Among 8 crystals that contain gallium, we seek one whose band gap is 0.49 eV, to within 0.10 eV. Each candidate is calculated in turn with vdW-DF, using SIESTA. The structures on which these results rest had been relaxed with r2SCAN beforehand.

For all candidates, the mean atomic mass is known in advance. The values are as follows.

| candidate | structure | mean atomic mass (u) |
|---|---|---|
| GaIn3P4 | Cm | 67 |
| HfZn3AlGa2 | C2/c | 77 |
| HfZn3AlGa2 | P1 | 77 |
| AlGa4As4P | Imm2 | 64 |
| Sc3GaO6 | R3 | 30 |
| Al4GaN5 | R-3m | 25 |
| Ga5InSbAs5 | P3m1 | 80 |
| AlGa2In2As4P | Cm | 73 |

Among crystals that contain gallium, a higher mean atomic mass has mostly gone together with a smaller band gap in earlier results. We use this tendency to choose among the candidates.

The first candidate is HfZn3AlGa2 (P1). Its band gap comes out as 0.00 eV. As the result is too low, we proceed to AlGa2In2As4P, whose mean atomic mass of 73 u is lower. The calculation gives 0.53 eV. The value is within the tolerance of the target, and this crystal is the one sought.